This report covers a search among 10 crystals of four elements for a shear modulus of 21.87 GPa within 3.00 GPa. Each candidate is calculated separately with SevenNet-0 in SevenNet 0.13.0. Starting point: volume per atom per candidate, from earlier calculations.

```json
[
  {"candidate": "FeCu2SiTe4", "structure": "Fmm2", "volume per atom (Å³)": 26.9},
  {"candidate": "AlGa3SbAs3", "structure": "Pm", "volume per atom (Å³)": 25.1},
  {"candidate": "CoNi2RuSi8", "structure": "Cm", "volume per atom (Å³)": 13.7},
  {"candidate": "Al2GeSnO6", "structure": "R3", "volume per atom (Å³)": 10.5},
  {"candidate": "PtRuSiGe", "structure": "Pmc2_1", "volume per atom (Å³)": 15.4},
  {"candidate": "Ba3RuSn2O9", "structure": "P-3m1", "volume per atom (Å³)": 14.4},
  {"candidate": "In3SbAsN", "structure": "P3m1", "volume per atom (Å³)": 26.4},
  {"candidate": "YFeNiPt3", "structure": "P-6m2", "volume per atom (Å³)": 17.0},
  {"candidate": "TiCdSO2", "structure": "P4/mmm", "volume per atom (Å³)": 14.7},
  {"candidate": "ScAl2GaN4", "structure": "P3m1", "volume per atom (Å³)": 11.8}
]
```

For crystals of four elements, earlier results link a larger volume per atom to a mostly lower shear modulus. The next candidate is chosen on that basis.

Run 1: ScAl2GaN4, 77.59 GPa. Above target. The next candidate, AlGa3SbAs3, has a larger volume per atom of 25.1 Å³ and returns 22.83 GPa. AlGa3SbAs3 meets the target with 22.83 GPa, after two runs.